**How the strain along [001] under uniaxial stress controls the volume per atom of CoNi3Pd2 (C2)**

We want to know the strain along [001] under uniaxial stress for which the volume per atom of CoNi3Pd2 (C2) comes to 11.950 Å³ within 0.004 Å³. Calculations with PBEsol, carried out in VASP, will tell us. Keep in mind that runs are available only at -3, -2, -1 and 0 %, so the answer has to be one of these values.

As a starting point we take 0 %, and the result is 11.982 Å³. Since the value is too high and stretching a crystal usually gives it more volume, there is no need to test settings on the other side. The next run, at −1 %, produces 11.952 Å³. Since the value now falls within the tolerance, no further runs are needed, and the search finishes after two runs.